At which share of Pb replaced by Sn does the lattice parameter a of Pb6TeSe2S3 (C2/m) equal 14.09 Å, within 0.04 Å? The question is answered by PBEsol calculations in GPAW. Results may be obtained at 0, 33.3, 66.7, 83.3 and 100 %, but not at intermediate or other settings.

The first run, at 100 %, gives 13.72 Å. The value from the first run was too low, and that run already used an extreme setting. So the search can only go one way. 83.3 % comes next and gives 13.81 Å.

The straight line through the two most recent points crosses the target at about 31 %. A run at 33.3 %, the nearest available setting, gives 13.98 Å. A linear estimate from the last two runs places the target near 1 %. The closest available setting is 0 %, which gives 14.16 Å. No available setting met the tolerance. The target of 14.09 Å lies between the results for the neighbouring settings 0 % and 33.3 %, but neither falls within the tolerance. The closer of the two is 0 %, with 14.16 Å. Linear interpolation between the two results places the target at about 13 %.